# A crystal with a chosen volume per atom among crystals of space group P4/nmm

Candidates from a set of 11 crystals of space group P4/nmm are calculated one at a time with PET-OMat-S in UPET, until one shows a volume per atom of 20.8 Å³ within 0.4 Å³.

The table below lists the mean atomic mass of each candidate, which is known beforehand.

```
candidate  mean atomic mass (u)
MnAlGe                     51.5
SrNi2As2                   71.0
Fe2Sb                      77.8
CePt2Si2                  117.3
MgCuBi                     98.9
NaCuS                      39.5
GdNiSi                     81.3
CaLiBi                     85.3
GeTe                      100.1
NaCuTe                     71.4
NaCuSe                     55.2
```

For crystals of space group P4/nmm, earlier results link a higher mean atomic mass to a larger volume per atom in most cases, which directs the search.

We start with CaLiBi, whose volume per atom comes out at 26.9 Å³. To bring the value down, we select MnAlGe, whose mean atomic mass of 51.5 u is lower, and obtain 14.9 Å³. A linear estimate from the last two points suggests a mean atomic mass near 68.1 u. The closest remaining candidate is SrNi2As2, at 71.0 u, giving 17.5 Å³. This is too low, so we turn to a crystal with a higher mean atomic mass: GdNiSi, with 81.3 u, gives 18.1 Å³. Search terminated without result. From the results so far and the search rule, the sought crystal should have a mean atomic mass between 81.3 u and 85.3 u. None of the untried candidates falls in this interval. Closest value obtained: 18.1 Å³, for GdNiSi.